Protocol: the share of In replaced by Al needed for a target lattice parameter c of GaIn4As2P3 (Cm)

I want to find the share of In replaced by Al at which GaIn4As2P3 (Cm) has a lattice parameter c of 16.384 Å, within 0.050 Å. For this, I run PBEsol calculations in VASP. I can run the calculations only at the following settings: 0, 25, 50, 75 and 100 %.

At 100 %, the first calculation yields 16.157 Å. The first run, at the extreme end of the available settings, gave a result that was too low, so only the settings on one side of it remain. I continue with 50 %, which gives 16.638 Å. The linear estimate from the last two runs is about 76 %. The closest setting is 75 %. It gives 16.403 Å. With this the target is met, and I close the search after three runs.

The table below lists all runs described above, in the order in which I made them.

```
share replaced (%)   c (Å)
100                 16.157
50                  16.638
75                  16.403
```